Which of the films with (001) faces has the wanted electron affinity?

I have 10 films with (001) faces to choose from and want one with an electron affinity of 1.946 eV, within 0.100 eV. The electron affinity is calculated with r2SCAN in VASP 6.6.1, candidate by candidate. The geometries were fixed in advance by a relaxation with PBEsol, and these calculations used them as they were.

Earlier calculations give the band gap of each candidate, listed in the table below.

```
candidate	crystal structure	film	band gap (eV)
CsBr(001)	rock salt	10.8 Å	4.99
MgO(001)	rock salt	4.2 Å	4.01
Zr3Hf2O10(001)	–	8 Å, Hf at the surface	3.74
AlGaInN3(001)	P2_1	4.9 Å	1.68
Ba2CuP2O8(001)	–	13 Å, O at the surface	1.36
PtSb2(001)	Pa-3	6.5 Å	0.26
CO2(001)	P4_12_12	7.0 Å	6.01
HfO2(001)	I4_1/amd	10.5 Å	4.16
MgWO4(001)	P2/c	9.9 Å	3.58
CsI(001)	rock salt	15.3 Å	4.60
```

For films with (001) faces, earlier results suggest that the electron affinity is mostly smaller where the band gap is larger. I let this guide the search.

1. For Ba2CuP2O8(001), the first crystal I calculate, the result is 4.219 eV.
2. That is too high, so I turn to a crystal with a larger band gap: HfO2(001), whose band gap is 4.16 eV. It gives 2.005 eV.

So this is the crystal the search was after, and I stop here.